Finding a crystal with a given mean nearest-neighbour distance among crystals that contain sodium

The question here is which of 12 crystals that contain sodium has a mean nearest-neighbour distance of 3.279 Å, to within 0.070 Å. We calculate the mean nearest-neighbour distance for one candidate at a time with SevenNet-l3i5 in SevenNet.

We already have the mean atomic mass for all the candidates. It is given in the table below.

```
candidate       structure  mean atomic mass (u)
NaScSn2O6           I-42m                    40
Na3LiB4O8              P1                    15
Na3CaBiSe4          P-43m                    70
NaLiMn2S4            Pmm2                    34
NaLaHf2O6            Amm2                    61
Ba3Na2SrLi2H12      P-4m2                    29
NaI             rock salt                    75
NaAuC2N2              R-3                    45
Ba3Na3Bi2P            P-6                   103
Na7LiB4O10             P1                    17
RbNaO6               I222                    26
NaLiO2               P3m1                    15
```

Among crystals that contain sodium, a higher mean atomic mass has mostly gone with a larger mean nearest-neighbour distance in earlier results. We use this to choose the next candidate.

Starting with NaScSn2O6, the result is 2.131 Å. The value falls short of the target, which points to a higher mean atomic mass. The next candidate is Ba3Na3Bi2P, with 103 u, giving 3.315 Å. That matches the target of 3.279 Å, and the search stops after two runs.